This search looked for the biaxial strain in the (001) plane that brought the density of SrCaTaGaO6 (I-4) to 6.20 g/cm³, with a tolerance of 0.01 g/cm³, using MACE-MPA-0 in MACE. Runs were possible only at the following settings: 0, +1.2, +2.4 and +3.6 %.

A first calculation was made at 0 %. The result was 6.38 g/cm³. Because stretching a crystal usually lowers its density, a result that was too high indicated which side to search next. The workflow ran +1.2 % and obtained 6.29 g/cm³. A linear estimate from the last two runs put the target at about +2.4 %, so the next run was made at the nearest available setting, +2.4 %. It gave 6.20 g/cm³. With the result within the tolerance around the target of 6.20 g/cm³, the search was complete after three runs.

For reference, the runs described above are listed below in the order in which they were made.

```
strain (%),density (g/cm³)
0,6.38
1.2,6.29
2.4,6.20
```